**Pressure as a handle on the band gap of Si3GeO8 (P-4m2)**

The question here is which pressure brings the band gap of Si3GeO8 (P-4m2) to 5.00 eV, with a tolerance of 0.02 eV. The runs were done with PBE in GPAW. Only the settings 0, 3, 6 and 9 GPa are available for runs.

We start at 0 GPa and obtain 4.64 eV. An extreme setting was used first, and the result was too low. The remaining candidates all lie on one side of it. Next is 3 GPa, with a result of 4.84 eV.

A straight line through the two latest results hits the target at about 5.4 GPa. The closest setting is 6 GPa, with a result of 5.00 eV. That is close enough to the target of 5.00 eV, and the search stops.